A transverse speed of sound of 3.68 km/s is wanted, within 0.10 km/s. The candidates are 12 crystals of three elements. Each is calculated in turn, with PBEsol in the unnamed plane-wave code.

Earlier work provides volume per atom for each candidate, as listed in the following table.

```json
[
  {"candidate": "Al2SiO5 (Cmcm)", "volume per atom (Å³)": 9.3},
  {"candidate": "Ti2AlAg (P3m1)", "volume per atom (Å³)": 16.4},
  {"candidate": "Al2AsP (P-4m2)", "volume per atom (Å³)": 21.6},
  {"candidate": "Ta5W4Mo (P4/mmm)", "volume per atom (Å³)": 16.5},
  {"candidate": "TiNbCo6 (P-6m2)", "volume per atom (Å³)": 11.3},
  {"candidate": "Mg3Te2Se (Immm)", "volume per atom (Å³)": 23.9},
  {"candidate": "Cs3KF4 (Pm-3m)", "volume per atom (Å³)": 24.9},
  {"candidate": "Mg2Nb2O7 (C2/m)", "volume per atom (Å³)": 13.5},
  {"candidate": "Ca2In2O5 (Pmm2)", "volume per atom (Å³)": 15.4},
  {"candidate": "Sc5AlN6 (C2/m)", "volume per atom (Å³)": 10.7},
  {"candidate": "Cu2PS4 (I-42m)", "volume per atom (Å³)": 18.6},
  {"candidate": "Y2Ni3S2 (R-3m)", "volume per atom (Å³)": 16.3}
]
```

It has been found for crystals of three elements that, where the volume per atom is larger, the transverse speed of sound is mostly lower. This guides the search.

The first choice is Ta5W4Mo, with a result of 2.16 km/s.

Too low a value is found. Next comes Sc5AlN6, whose volume per atom is smaller, at 10.7 Å³. The result is 6.08 km/s.

A linear estimate points to a volume per atom of about 14.3 Å³. Among the remaining crystals, Mg2Nb2O7 is closest (13.5 Å³). For it, 2.92 km/s is found.

The last two results are joined by a straight line. It meets the target near a volume per atom of 12.8 Å³. So TiNbCo6 is taken, at 11.3 Å³, and gives 3.68 km/s.

This crystal is accordingly the one looked for, and no further crystals are examined.